Target: a maximum zone-centre phonon frequency without LO shift of 268.57 cm⁻¹, within 6.00 cm⁻¹, among 11 crystals that contain tellurium. Each candidate is calculated separately with PET-OMat-S+D3(BJ) in UPET.

The volume per atom of each candidate, known from earlier calculations, is listed below.

| candidate | volume per atom (Å³) |
|---|---|
| In2Sb2Te3S3 (Cm) | 26.969 |
| Ga2TeS (R3m) | 25.721 |
| Ga3In3Te4Se2 (Cm) | 31.153 |
| BiSb3Te4S2 (R3m) | 29.645 |
| MoTeSe (P6_3mc) | 21.789 |
| WMoTe2Se2 (Pmn2_1) | 22.974 |
| FeTeS (Pmn2_1) | 16.758 |
| WMoTeS3 (P3m1) | 18.998 |
| Bi2Sb4Te9 (C2/m) | 32.672 |
| IrSbTe (Pca2_1) | 21.920 |
| Mg4TeSe2S (Pm) | 26.430 |

Earlier results for crystals that contain tellurium show that those with a larger volume per atom mostly have a lower maximum zone-centre phonon frequency without LO shift. This guides the choice of candidates. The search begins with Mg4TeSe2S, for which the calculated maximum zone-centre phonon frequency without LO shift is 347.59 cm⁻¹. The result is too high. Ga3In3Te4Se2, with a larger volume per atom of 31.153 Å³, follows and gives 267.16 cm⁻¹. With a deviation from 268.57 cm⁻¹ inside the tolerance, this crystal is the one sought.